To find which of 10 crystals of space group Fmm2 that contain phosphorus has a shear modulus of 25.45 GPa within 1.00 GPa, I calculated the shear modulus for one candidate at a time with PET-OMat-S in UPET. For each candidate, the mean nearest-neighbour distance is known from earlier work. The table lists them.

| candidate | mean nearest-neighbour distance (Å) |
|---|---|
| Ga4In4Sb5AsP2 | 2.603 |
| Ga2B2SbP3 | 2.151 |
| Ga4In4SbAs5P2 | 2.535 |
| Al2Ga2As3P | 2.429 |
| In2B2SbP3 | 2.189 |
| Al2Ga2PN3 | 1.991 |
| In2CdSnAs2P2 | 2.599 |
| Ga2B2Sb3P | 2.246 |
| AlGa3Sb2P2 | 2.492 |
| Al4Sb2AsP | 2.494 |

For crystals of space group Fmm2 that contain phosphorus, previous results suggest that the mean nearest-neighbour distance and the shear modulus tend to move in opposite directions. So a candidate with a larger mean nearest-neighbour distance is likely to have a lower shear modulus.

The calculation for Al2Ga2As3P, the first candidate, gives 41.21 GPa.

To bring the value down, the next candidate needs a larger mean nearest-neighbour distance. That is Ga4In4Sb5AsP2, with 2.603 Å, which gives 25.50 GPa.

So this crystal is the one, found after two runs.